Matching a target density in MoN (NiAs type) by varying the pressure

We want to find the pressure at which MoN (NiAs type) has a density of 9.21 g/cm³, allowing a tolerance of 0.01 g/cm³. The calculations use PBE in the unnamed plane-wave code. We were able to run the calculations at 0, 2.5, 5, 7.5 and 10 GPa, and at no other settings.

The initial setting is 0 GPa, and it gives 9.07 g/cm³.

Because pressure raises the density, a result that is too low tells us which side of the range to try next. We therefore choose 5 GPa and obtain 9.20 g/cm³. This is within the tolerance of the target, so the search ends here.